**On the pressure required for a given lattice parameter c of ZrHf5N6 (P-6m2)**

Calculations with SevenNet-0, performed in SevenNet 0.13.0, are used to determine the pressure at which ZrHf5N6 (P-6m2) attains a lattice parameter c of 16.27 Å, to within 0.01 Å. The set of settings at which calculations were possible is limited to 0, 4, 8 and 16 GPa.

The search begins at 0 GPa, where the value obtained is 16.39 Å. The value obtained so far is too high. Since pressure usually shortens the lattice parameters, the next run uses 8 GPa, which gives 16.28 Å. Since this agrees with the target of 16.27 Å to within the tolerance, the search concludes after two runs.